This section searches for the pressure that brings the density of TlSnF3 (cubic perovskite) to 6.719 g/cm³, to within 0.030 g/cm³, using PBEsol calculations in ABINIT 10.8.3. Only the settings 0, 1.5, 3 and 4.5 GPa are available for runs.

The first run, at 1.5 GPa, gives 6.539 g/cm³.

It is known that pressure raises the density. As the value obtained so far is too low, the search moves to 3 GPa, and the result there is 6.728 g/cm³.

This is close enough to the target to fall within the tolerance, and the search finishes with two runs.